For Cd6Te5Se (Cm), the question is which share of Cd replaced by Mg gives a volume per atom of 34.1 Å³ within 0.1 Å³. It is answered with MACE-MPA-0+D3(BJ) calculations, run in MACE. Calculations can be run only at the settings 0, 33.3, 50, 83.3 and 100 %, so the answer has to be taken from among these values.

A first run is made at 83.3 %. It gives 32.2 Å³. With the result too low and only one point so far, a second run at 50 % is needed. It yields 33.0 Å³.

Following a straight line through the last two runs, the target lies near 4 %. The next run uses 0 %, the nearest setting, and gives 34.0 Å³. This is close enough to the target to fall within the tolerance, and the search finishes with three runs.